To determine the strain along [100] under uniaxial stress at which NaCd (Pmmn) attains a density of 4.648 g/cm³, within 0.007 g/cm³, a series of WC calculations was carried out in SIESTA 5.4.2. Calculations are available only at -2.4, -1.2, 0, +1.2 and +2.4 %, so the search is confined to these settings.

Starting at 0 %, the calculation gives 4.713 g/cm³.

Because stretching a crystal usually lowers its density, a result that is too high points to the side of the range where +2.4 % lies, and the run at that setting gave 4.647 g/cm³. With 4.647 g/cm³ at +2.4 %, the value agrees with the target of 4.648 g/cm³, which completes the search.